In this section I look for the strain along [010] under uniaxial stress that brings the density of states near the Fermi level of TiAl2CoNi2 (Amm2) to 0.640 states/eV per atom, within 0.006 states/eV per atom, with calculations done in Quantum ESPRESSO at the PBEsol level. Only the settings -1.6, -0.8, 0, +0.8 and +1.6 % were available for the runs.

The first run, at 0 %, gives 0.625 states/eV per atom. This is too low, and one run alone does not show which way to go, so a second run was made at -0.8 %, which gives 0.605 states/eV per atom. A linear estimate from the last two runs puts the target near +0.60 %, so I chose the nearest available setting, +0.8 %, where the result is 0.653 states/eV per atom. Neither 0 % nor +0.8 % meets the tolerance, although the target of 0.640 states/eV per atom lies between their results and the two settings are neighbours. The closest result is 0.653 states/eV per atom, from +0.8 %. Drawing a straight line between both results gives about +0.43 % for the target.